# Finding the share of Se replaced by S that gives Pb2TeSe (Cm) a chosen mean nearest-neighbour distance

For Pb2TeSe (Cm), we search for the share of Se replaced by S that brings the mean nearest-neighbour distance to 3.06 Å, accepting any result within 0.01 Å. All runs use PBEsol in VASP. Runs are available at 0, 33.3, 66.7 and 100 % and at no other settings.

We begin at 100 % and obtain 3.02 Å. With the starting setting at the edge of what is available and its result below the target, the search can only proceed in one direction. It moves to 33.3 %, where the calculation returns 3.06 Å. The result is close enough to the target of 3.06 Å, and no further runs are needed.